### Crystals that contain cobalt: picking a crystal with the desired mean nearest-neighbour distance

The question is which of these 12 crystals that contain cobalt has a mean nearest-neighbour distance of 2.65 Å, within 0.02 Å. The mean nearest-neighbour distance is calculated with PBEsol in SIESTA, one candidate at a time.

Here is the mean atomic mass for all candidates, which was known beforehand.

| candidate | mean atomic mass (u) |
|---|---|
| MnFe2Co (P3m1) | 56.39 |
| In2Co (P4/mmm) | 96.19 |
| Cs2CoO2 (I4/mmm) | 71.35 |
| Al8CoCu3 (C2) | 38.79 |
| CoPdSi (half-Heusler) | 64.48 |
| Co3Pt2 (C2/m) | 113.39 |
| Li2CoNiO4 (Imma) | 24.44 |
| NbAlCo2 (P4/mmm) | 59.44 |
| V2CoO4 (spinel) | 32.12 |
| Mn2Co2N (Cmmm) | 48.35 |
| CoCuSe2 (P3m1) | 70.11 |
| CdCo2Si (P4/mmm) | 64.59 |

The choice follows a trend seen in earlier results for crystals that contain cobalt: those with a higher mean atomic mass mostly have a larger mean nearest-neighbour distance as well.

For V2CoO4, the first candidate, the result is 1.94 Å. The last result lies below the target. Going to a higher mean atomic mass, the choice is In2Co with 96.19 u, giving 2.65 Å. With this result inside the tolerance, the search is complete after two runs.